To find which of 14 crystals that contain sodium reaches a density of states near the Fermi level of 0.29 states/eV per atom within 0.02 states/eV per atom, the candidates are calculated in turn with WC in GPAW 26.7.0. Before these calculations, the structures had been relaxed with a different method, PBEsol. The search is guided by the mean atomic mass, which is known for each candidate and listed here.

| candidate | structure | mean atomic mass (u) |
|---|---|---|
| NaW2O6 | Fm-3m | 54.1 |
| Cs2NaMnF6 | Fm-3m | 45.8 |
| NaLiFe2Bi2 | P4mm | 93.3 |
| NaAg4Sb2 | R-3m | 99.7 |
| NaFeF3 | Cmcm | 27.2 |
| NaInO | P4/mmm | 51.3 |
| Na3SbAs2Cl2 | Fmm2 | 51.4 |
| NaAg2 | cubic Laves | 79.6 |
| NaCd2 | cubic Laves | 82.6 |
| NaHg2 | cubic Laves | 141.4 |
| NaAu2 | cubic Laves | 139.0 |
| NaLiFe2As2 | P4mm | 48.6 |
| Na3In | I4/mmm | 45.9 |
| NaCoF3 | Cmcm | 27.8 |

For crystals that contain sodium, earlier results indicate that the density of states near the Fermi level is mostly lower where the mean atomic mass is higher. The search uses this to decide which candidate to try.

The first crystal to be calculated is Na3In, and the result is 0.55 states/eV per atom.

Because the value is too high, the search turns to NaLiFe2Bi2, which has a higher mean atomic mass (93.3 u). The calculation gives 0.38 states/eV per atom.

The result is above the target. The search therefore moves to a crystal with a higher mean atomic mass, NaAg4Sb2 (99.7 u), which gives 0.29 states/eV per atom.

This crystal is the one that was looked for, so the search ends here.